## Finding the thickness of a film with (10-11) faces that gives Rh (hcp) the density of states near the Fermi level we want

I searched for the thickness of a film with (10-11) faces at which the density of states near the Fermi level of Rh (hcp) is 1.74 states/eV per atom, give or take 0.01 states/eV per atom, using optB88-vdW in VASP. These calculations start from structures that had already been relaxed with PBEsol. Keep in mind that the calculations can only be done at 6.2, 8.2, 10.3 and 12.3 Å.

At 8.2 Å, the first result was 1.77 states/eV per atom. The value was above the target, so I added a run at 10.3 Å to see the direction. That gave 1.74 states/eV per atom. With that, the target of 1.74 states/eV per atom is met within the tolerance, and the search is done.